**Progress on adjusting biaxial strain in the (0001) plane to bring the maximum zone-centre phonon frequency without LO shift of SiSnC2 (P6_3mc) to a target value**

Using PBE in GPAW, we search for the biaxial strain in the (0001) plane that brings the maximum zone-centre phonon frequency without LO shift of SiSnC2 (P6_3mc) to 870.21 cm⁻¹, accepting any result within 2.00 cm⁻¹. The calculations can be done at -2.4, -1.6, -0.8 and 0 % and at no other settings.

The search begins at 0 %, with a result of 856.55 cm⁻¹. The first run already used the setting at the end of the range, and its value came out too low. Only settings on one side remain, so the next run used -1.6 %, which gave 873.62 cm⁻¹. With the target lying between the results at -1.6 % and 0 %, the next setting is -0.8 %, and it yields 864.86 cm⁻¹. No available setting meets the tolerance. The neighbours -1.6 % and -0.8 % bracket the target of 870.21 cm⁻¹, yet both miss it. Of the two, -1.6 % comes closest with 873.62 cm⁻¹, and interpolating linearly between them puts the target near -1.29 %.